One candidate at a time, PBE calculations in VASP 6.6.1 give the volume per atom of 11 crystals that contain boron until one reaches 29.35 Å³, within 0.50 Å³.

Known in advance, the mean atomic mass of each candidate is listed below:

<table>
<tr><th>candidate</th><th>structure</th><th>mean atomic mass (u)</th></tr>
<tr><td>NiB2C2</td><td>Pnnm</td><td>20.9</td></tr>
<tr><td>Na2ZrAlBO6</td><td>R3m</td><td>24.6</td></tr>
<tr><td>Co6BP</td><td>C2</td><td>49.4</td></tr>
<tr><td>InB3Sb4</td><td>Pmm2</td><td>79.3</td></tr>
<tr><td>Er3Ni13B2</td><td>P6/mmm</td><td>71.5</td></tr>
<tr><td>YVB4</td><td>Pbam</td><td>30.5</td></tr>
<tr><td>Ta2FeB2</td><td>P4/mbm</td><td>87.9</td></tr>
<tr><td>La3AlB</td><td>Pm-3m</td><td>90.9</td></tr>
<tr><td>AlBAs2</td><td>P-4m2</td><td>46.9</td></tr>
<tr><td>Ni9Si4B2</td><td>I-42m</td><td>44.1</td></tr>
<tr><td>AlIn6BP6N2</td><td>Imm2</td><td>58.8</td></tr>
</table>

The choice rests on earlier results for crystals that contain boron. There, the volume per atom is mostly larger where the mean atomic mass is higher.

1. Na2ZrAlBO6 comes first, with a volume per atom of 13.30 Å³.
2. To bring the value up, the next candidate has a higher mean atomic mass: Ta2FeB2 (87.9 u). It returns 11.33 Å³.
3. Mean atomic mass pointed one way, but the result for Ta2FeB2 went the other. The rule of thumb has limits. To bring the value up, the next candidate has a higher mean atomic mass: La3AlB (90.9 u). It returns 29.64 Å³.

This is the crystal that was looked for.